The target is a band gap of 0.55 eV for GaAs (zinc blende), within 0.04 eV. The setting to vary is pressure. Each run uses PBE in ABINIT. The settings at which a calculation may be performed are restricted to 0, 2, 4, 6 and 8 GPa.

The first result is 0.15 eV. It comes from the run at 0 GPa. The first run used a setting at one end of the range. Its result was too low. Only settings on one side remain. The next run uses 2 GPa. It gives 0.37 eV. Draw a straight line through the last two results. It meets the target near 3.6 GPa. The closest setting is 4 GPa, which gives 0.57 eV. The value is close enough to the target. No further runs are needed.